## Searching films with (010) faces for a target ionisation energy

Among 12 films with (010) faces, we look for one with an ionisation energy of 6.1 eV ± 0.1 eV. Candidates are calculated one by one with PBE in CP2K 2026.2. The geometries come from a prior relaxation with PBEsol. The table lists the band gap of each candidate, taken from earlier calculations.

| candidate | crystal structure | film | band gap (eV) |
|---|---|---|---|
| Y2Sc3N5(010) | Immm | 4.7 Å | 0.52 |
| Hg2SeS(010) | Cm | 6.4 Å | 1.23 |
| Pb2Bi2Te5(010) | Cm | 12.7 Å | 0.74 |
| AlGa2AsP2(010) | Imm2 | 7.8 Å | 1.14 |
| Zn2SO(010) | Cm | 15.6 Å | 1.81 |
| ZrTiS4(010) | P2_1/m | 7.3 Å | 0.96 |
| AlBN2(010) | Cm | 5.3 Å | 1.98 |
| AlGa2N3(010) | Imm2 | 18.9 Å | 2.15 |
| SiGeO4(010) | Pc | 7.1 Å | 3.01 |
| Si2Ge3C(010) | Cm | 3.6 Å | 0.76 |
| Si3GeF(010) | – | 13 Å, H-capped, F at the surface | 0.64 |
| Sc4AlInN6(010) | C2/m | 14.1 Å | 0.55 |

The choice follows a trend from earlier results for films with (010) faces: where the band gap is larger, the ionisation energy is mostly higher as well.

Si2Ge3C(010) is calculated first and gives 5.0 eV.

The value is too low. Moving to a larger band gap, we take AlGa2AsP2(010), whose band gap is 1.14 eV, and obtain 5.4 eV.

A straight line through the last two results puts the target at a band gap of about 1.80 eV. Of the remaining candidates, Zn2SO(010) comes nearest (1.81 eV) and gives 6.1 eV.

The result meets the target, so this crystal ends the search.